Goal: an ionisation energy of 5.93 eV, within 0.05 eV, among 9 films with (11-20) faces. Method: HSE06@PBE in GPAW 26.7.0, applied to one candidate after another. These calculations use structures that were relaxed with PBEsol.

For each candidate, earlier calculations provide the band gap. These values are collected below.

```
candidate	crystal structure	film	band gap (eV)
MgZnHgTe3(11-20)	P3m1	4.5 Å	2.791
Ga2In2SbAsP2(11-20)	–	8 Å, Sb at the surface	1.862
NaInSe2(11-20)	R-3m	6.0 Å	1.812
Si3Ge(11-20)	R3m	9.7 Å, H-capped	1.648
Zn3Te2Se(11-20)	P3m1	8.4 Å	2.613
LiTaO3(11-20)	R3c	10.3 Å	5.312
KSr2AsI2(11-20)	P-6m2	6.7 Å	0.789
AlGaInN3(11-20)	P3m1	6.5 Å	2.175
Al3AsP2(11-20)	P3m1	5.9 Å	1.017
```

The trend holds within films with (11-20) faces. Earlier results link a larger band gap to a higher ionisation energy in most cases. So the band gap guides the choice.

First candidate: KSr2AsI2(11-20), with an ionisation energy of 2.97 eV.

We are below the target. We pick a crystal with a larger band gap. That is Zn3Te2Se(11-20), with 2.613 eV, and it gives 5.86 eV.

Linear estimate from the last two results: band gap about 2.657 eV. Closest remaining candidate MgZnHgTe3(11-20) (2.791 eV) gives 5.91 eV.

This is the crystal we were looking for. Its result matches the target, 5.93 eV.